Tuning the lattice parameter c of GeTe (R3m): a search over pressure

At which pressure does the lattice parameter c of GeTe (R3m) come to 10.5506 Å, within 0.0300 Å? Calculations with PBE, run in GPAW 26.7.0, are used to find out. The settings open to calculation are limited to 0, 1, 2 and 4 GPa.

The search begins at 0 GPa, which gives 10.8618 Å. At this stage the result is too high. It is known that pressure usually shortens the lattice parameters, so the search moved to 2 GPa, which gave 10.5351 Å.

That is close enough to the target of 10.5506 Å, and the search stops after two runs. An interpolation between the runs puts the point of exactly 10.5506 Å at roughly 1.91 GPa.